The longitudinal speed of sound of crystals of space group P-6 and the search for a match

Which of 14 crystals of space group P-6 has a longitudinal speed of sound of 4.05 km/s, within 0.10 km/s? We calculate the longitudinal speed of sound for one candidate at a time, with PET-OMat-S in UPET 0.3.1.

Here are the candidates with their mean atomic mass, which is already known.

```
candidate    mean atomic mass (u)
HfCrN2                      64.62
Ta3Nb2VN6                   71.97
Ti3Co3Si2Ge                 49.91
V3Al3N8                     24.70
HfVN2                       64.36
AlPd6BBi                    98.37
Zr3Co3SiGe2                 69.31
Pt6Si2Ge                   144.36
Ti3Co3SiGe2                 54.86
CaMgGeSe3                   62.32
Hf3Co3SiGe2                 98.40
Ti6FeTeS                    55.86
ZrTa2Nb2WN6                 75.57
TiPt6Si2                   141.61
```

Among crystals of space group P-6, a higher mean atomic mass mostly goes with a lower longitudinal speed of sound, according to earlier results. The search uses this to pick the next candidate.

Ti3Co3SiGe2 comes first. It gives 6.39 km/s.

The result is above the target. We turn to a crystal with a higher mean atomic mass: Hf3Co3SiGe2, at 98.40 u. Its result is 5.01 km/s.

Fitting a straight line to the last two results gives a mean atomic mass of about 128.69 u. So TiPt6Si2 is next, at 141.61 u. Its result is 4.09 km/s.

This is the crystal the search was looking for.